For BaZrAl2O6 (P2_1/c), the aim is a volume per atom of 13.90 Å³, within 0.03 Å³, by adjusting the biaxial strain in the (001) plane. Each run is calculated with PBEsol in VASP. No settings other than -2.4, -1.2, 0, +1.2 and +2.4 % were accessible to the calculations.

At 0 %, the first run yields 13.59 Å³.

The result is too low, and because stretching a crystal usually gives it more volume, the search moves to +1.2 %, where the value is 13.74 Å³.

By a linear estimate from the last two runs, the target lies at about +2.5 %. The nearest setting, +2.4 %, yields 13.89 Å³.

This falls within the tolerance, which concludes the search.

All runs are collected in the table below, in chronological order.

```
strain (%),volume per atom (Å³)
0,13.59
1.2,13.74
2.4,13.89
```